**A search among crystals of space group P4/mmm for a chosen elastic constant C33**

Among 12 crystals of space group P4/mmm, I looked for one with an elastic constant C33 of 278 GPa, within 7 GPa, calculating the elastic constant C33 with MACE-MPA-0 in MACE for one candidate at a time.

As a starting point, here are the volumes per atom of the candidates from earlier calculations.

| candidate | volume per atom (Å³) |
|---|---|
| CsSrI2Cl | 48.2 |
| Y2ScAlO6 | 11.6 |
| Ta3GaRu2 | 16.4 |
| V13Ni3 | 12.9 |
| V2CoAu | 14.0 |
| Al5Ni | 15.0 |
| Zn2Cd2SO3 | 13.9 |
| Ca2CuSbO4 | 14.2 |
| BaNbPO2 | 17.6 |
| MnGe3TeSe3 | 23.0 |
| BaCaSn2O6 | 14.0 |
| MnNi9Pt2 | 12.0 |

For crystals of space group P4/mmm, earlier results indicate that the elastic constant C33 is mostly lower where the volume per atom is larger. The choice of candidates followed this.

The first candidate was Y2ScAlO6, for which the elastic constant C33 came out as 340 GPa.

The result being too high, the next candidate was BaNbPO2, which has a larger volume per atom (17.6 Å³). It gave 243 GPa.

A straight line through the last two results puts the target at a volume per atom of about 15.4 Å³. Of the candidates left, Al5Ni comes nearest, at 15.0 Å³, and it gave 133 GPa.

Against the rule of thumb, Al5Ni took the value away from the target, which shows that the volume per atom is not all that counts. The search continued from there. To bring the value up, the next crystal needed a smaller volume per atom. I took MnNi9Pt2, with 12.0 Å³, and the result was 274 GPa.

This is the crystal sought. The search took four runs in total.